The aim is a volume per atom of 10.576 Å³ for Li2NbAsO6 (R3), within 0.020 Å³. The strain along [0001] under uniaxial stress required is searched for with PBEsol in VASP 6.6.1. Calculations are available for -1.5, 0, +1.5 and +3 % only.

A first run at 0 % gives 10.286 Å³.

The result is too low, and stretching a crystal usually gives it more volume. The next setting is therefore +3 %, for which 10.564 Å³ is obtained.

The target of 10.576 Å³ is met within the tolerance, and the search is stopped.